The question for this entry: at which shear strain between [110] and [001] does the mean nearest-neighbour distance of ZnS (zinc blende) reach 2.3314 Å, within 0.0005 Å? We answer it with WC calculations in SIESTA 5.4.2. The setup allows runs at 0, +1.5, +3 and +4.5 % and at nothing in between.

At 0 % the result is 2.3346 Å. Because the first run already used an extreme setting and its value was too high, the search can only move in one direction. We tried +3 % next, which gives 2.3274 Å. The linear estimate from the two latest results is about +1.3 %. At +1.5 %, the nearest available setting, the result is 2.3311 Å. That is within the tolerance, so the search ends here.